For ZnO (rock salt), the aim is a band gap of 0.95 eV within 0.08 eV, reached by varying the share of Zn replaced by Mg. The runs use PBE in FLEUR. Before these calculations, the structures had been relaxed using PBEsol. Runs can be carried out at 0, 12.5, 62.5, 75 and 100 %, and at no other setting.

At 100 %, the initial run gives 4.69 eV. The value from the first run, made at the end of the available range, is too high. The search accordingly moves to the settings that remain on one side, beginning with 75 %, which gives 2.32 eV. A linear estimate from the last two results places the target near 61 %. The closest setting available, 62.5 %, yields 2.08 eV. A straight line through the last two runs reaches the target at about 4 %. The nearest available setting is 0 %, which gives 0.97 eV. This is within the tolerance, and the search ends after four runs.

The runs are summarized below in the sequence in which they were made.

```
share replaced (%)  band gap (eV)
100                          4.69
75                           2.32
62.5                         2.08
0                            0.97
```